Finding the biaxial strain in the (001) plane at which MgScS2I (I-4m2) reaches a given strain normal to the plane

The task is to determine at which biaxial strain in the (001) plane the strain normal to the plane of MgScS2I (I-4m2) comes to -0.814 % within 0.200 %. Each run is an r2SCAN calculation in VASP. The setting cannot be varied freely here, because results can be obtained at -1.5, -0.75, +0.75 and +1.5 % and at no other values.

We begin at -0.75 % and obtain 0.776 %. So far the value is too high. Since a crystal that is stretched in a plane usually gets thinner across it, the next setting should lie on the side that corrects this, and we therefore try +0.75 %, which gives -0.803 %. This falls within the tolerance, and with it the search ends after two runs in all.